# A search over biaxial strain in the (100) plane for a target volume per atom of InAuS3 (C2/c)

We determine the biaxial strain in the (100) plane for which the volume per atom of InAuS3 (C2/c) equals 23.40 Å³ within 0.06 Å³, and we do so by running PBE calculations in the unnamed plane-wave code. For this question, the available settings are -2.4, -1.2, 0, +1.2 and +2.4 %, and we cannot compute any values in between.

At +2.4 %, our first run yields 23.67 Å³.

The current value is too high, and stretching a crystal usually gives it more volume. The next setting is therefore 0 %. It returns 23.05 Å³.

We fit a straight line to the last two runs and find the target at roughly +1.4 %. Running at +1.2 %, the nearest available setting, gives 23.36 Å³.

This lies within the tolerance of the target, so the search ends after three runs.